Using PBE in VASP, we calculate the density of 11 crystals of space group Cmmm that contain nitrogen one at a time until one comes to 4.9 g/cm³, within 0.3 g/cm³. As a guide, the following table lists the mean atomic mass of each candidate, which is known beforehand.

| candidate | mean atomic mass (u) |
|---|---|
| Y3InN4 | 54.7 |
| YAl3N4 | 28.2 |
| TiWN | 81.9 |
| ScAlIn2N4 | 44.7 |
| Hf4CN | 123.3 |
| YIn3N4 | 61.2 |
| ScGaIn2N4 | 50.0 |
| Ti8CN7 | 30.8 |
| Sc7InN8 | 33.8 |
| YGa3N4 | 44.3 |
| Hf3NbN4 | 85.6 |

We choose with a rule drawn from earlier results for crystals of space group Cmmm that contain nitrogen: a higher mean atomic mass mostly means a higher density.

The first candidate is Ti8CN7, with a density of 5.3 g/cm³.

The result lies above the target. We therefore move to YAl3N4, with a lower mean atomic mass of 28.2 u, and obtain 4.6 g/cm³.

That matches 4.9 g/cm³ within the tolerance, so this crystal is the one sought, found after two runs.